# Which share of In replaced by Ti gives ScInN2 (P3m1) the wanted lattice parameter c

The task is to find the share of In replaced by Ti that gives ScInN2 (P3m1) a lattice parameter c of 5.3601 Å within 0.0400 Å. Each run is a PBEsol calculation in the unnamed plane-wave code. We can run the calculations at 0, 11.11, 16.67 and 25 % and at no other setting.

The first run is at 16.67 % and gives 5.1532 Å. The result lies below the target, so a second point is needed to find the direction. At 11.11 % the value is 5.3625 Å. With this result inside the tolerance, the search is complete after two runs. An interpolation between the runs puts the exact value of 5.3601 Å at roughly 11.17 %.